### Finding a crystal with a set effective electron mass among crystals that contain zinc

Among 11 crystals that contain zinc, we looked for an effective electron mass of 0.236 mₑ to within 0.010 mₑ, calculating one candidate at a time with LDA in CP2K 2026.2. The crystal structures had been relaxed with PBE before these calculations. Values of band gap for all candidates were available from earlier calculations:

```json
[
  {"candidate": "Mg3Zn2O5", "structure": "R-3m", "band gap (eV)": 2.061},
  {"candidate": "Zn4TeSeS2", "structure": "Cm", "band gap (eV)": 0.714},
  {"candidate": "MgZnSi2N4", "structure": "P2_1", "band gap (eV)": 3.554},
  {"candidate": "ZnCd5Se6", "structure": "R3", "band gap (eV)": 0.319},
  {"candidate": "Zn2P2O7", "structure": "C2/m", "band gap (eV)": 3.422},
  {"candidate": "MgZnCdO3", "structure": "P3m1", "band gap (eV)": 0.809},
  {"candidate": "Mg3Zn5O8", "structure": "Imm2", "band gap (eV)": 1.451},
  {"candidate": "Ca2Zn2CdO5", "structure": "R3m", "band gap (eV)": 0.859},
  {"candidate": "ZnCdSn2O6", "structure": "R3", "band gap (eV)": 0.862},
  {"candidate": "MgZn4O5", "structure": "I-4m2", "band gap (eV)": 0.887},
  {"candidate": "ZnPb2Te2S", "structure": "P3m1", "band gap (eV)": 0.733}
]
```

Earlier results for crystals that contain zinc showed that those with a larger band gap mostly have a larger effective electron mass. This guided the choice of candidates.

We started with MgZnCdO3, which gave 0.177 mₑ. Too low. The next candidate, Mg3Zn5O8, had a larger band gap of 1.451 eV and came out at 0.230 mₑ. This was the crystal we were looking for, so the search ended after two runs.